A search among crystals of space group P4mm for a prescribed formation energy

The question addressed here is which of 11 crystals of space group P4mm has a formation energy of -0.4146 eV/atom, within 0.0700 eV/atom. The formation energy is calculated with rVV10 in the unnamed code, one candidate at a time. The mean nearest-neighbour distance of each candidate is known from earlier calculations and is listed below.

\begin{tabular}{lr}
\hline
candidate & mean nearest-neighbour distance (Å) \\
\hline
HfTi2Ge3O9 & 1.975 \\
TiSnPb2O6 & 2.070 \\
Ge3Sn5O8 & 2.189 \\
GeSnSe2 & 2.796 \\
GeSnS2 & 2.649 \\
CdAu2SnO4 & 2.220 \\
GeSnO2 & 2.161 \\
MgCd3Sn2Se6 & 2.794 \\
GeSnTe2 & 3.017 \\
In2CdSnO4 & 2.230 \\
ZnGeO2 & 2.042 \\
\hline
\end{tabular}

Among crystals of space group P4mm, a larger mean nearest-neighbour distance has mostly gone with a higher formation energy in earlier results, and the search makes use of this.

1. A first calculation for ZnGeO2 yields -1.1392 eV/atom.
2. With the value too low, In2CdSnO4 is chosen next for its larger mean nearest-neighbour distance of 2.230 Å. Its result is -1.1040 eV/atom.
3. Since the value is too low, a candidate with a larger mean nearest-neighbour distance follows, namely GeSnS2 with 2.649 Å. The calculation gives -0.3506 eV/atom.

The search is complete, since this crystal meets the target, -0.4146 eV/atom.